### Solving for share of O replaced by S at a prescribed lattice parameter c of YCd4SbO4 (P4/mmm)

We seek the share of O replaced by S that brings the lattice parameter c of YCd4SbO4 (P4/mmm) to 8.20 Å, within 0.02 Å, using PBE calculations in the unnamed code. Given: calculations can be carried out at 0, 25, 50, 75 and 100 % and at no intermediate or further setting.

First run, at 50 %: 8.40 Å.

Since the value is too high and one run cannot show the direction, the next run is at 100 %. It gives 8.67 Å.

Wrong direction. Next run on the other side, at 25 %: 8.34 Å.

The step helped but fell short. Going further, to 0 %, gives 8.20 Å.

The target is 8.20 Å, and this result is within the tolerance. Total: four runs.